## Crystals of space group P4mm with a specified elastic constant C11

Among 12 crystals of space group P4mm, a crystal is sought whose elastic constant C11 is 300.36 GPa ± 20.00 GPa. Candidates are calculated one by one with PET-OMAD-S in UPET 0.3.1.

The volume per atom of each candidate is known from earlier calculations and is listed below.

```
candidate	volume per atom (Å³)
Mg2ZnGeS4	17.42
Al3PtRhIr	13.62
Hf2Nb2CN3	11.14
Hf3TiCN3	11.15
La2Al6AgAu	20.40
Ba2ScVN4	15.86
Zr2Nb2CN3	11.33
Ca2LaPC	24.50
Al3CoNiRu	12.11
SrMg2AsP	26.62
Ti2Nb2CN3	10.11
Cu3Ag3Sn2	16.28
```

Earlier results for crystals of space group P4mm show that those with a larger volume per atom mostly have a lower elastic constant C11. This guides the choice of the next candidate.

1. Starting with Hf2Nb2CN3, the calculated elastic constant C11 is 473.34 GPa.
2. Too high. Next: Cu3Ag3Sn2, with a larger volume per atom (16.28 Å³). Result: 103.89 GPa.
3. From a straight line through the two latest results, the volume per atom sought is about 13.55 Å³, so Al3PtRhIr, whose volume per atom of 13.62 Å³ is nearest among those remaining, is calculated next. It gives 307.01 GPa.

This is the crystal sought. The search is complete after three runs.